**Shear strain between [010] and [001] required for a target mean nearest-neighbour distance in AlGaSbP (Pmm2)**

Question: at which shear strain between [010] and [001] does the mean nearest-neighbour distance of AlGaSbP (Pmm2) reach 2.4447 Å, within 0.0010 Å? The answer is obtained from PBEsol calculations in Quantum ESPRESSO. Calculations are available only at 0, +2.25, +4.5 and +6.75 %.

At 0 %, the calculation yields 2.4617 Å.

Run 1 was placed at a boundary setting and returned a value above the target. All remaining candidates lie on one side of it. The next run, at +2.25 %, returned 2.4545 Å.

A straight line through the last two runs reaches the target at about +5.3 %. The nearest available setting is +4.5 %, which gives 2.4477 Å.

The value moved toward the target without reaching it, so the setting is taken further, to +6.75 %. Result: 2.4414 Å.

No setting meets the tolerance. The neighbouring settings +4.5 % and +6.75 % bracket the target 2.4447 Å, but neither result is close enough. The closest is +4.5 %, with 2.4477 Å. Linear interpolation between the two results reaches the target at about +5.6 %.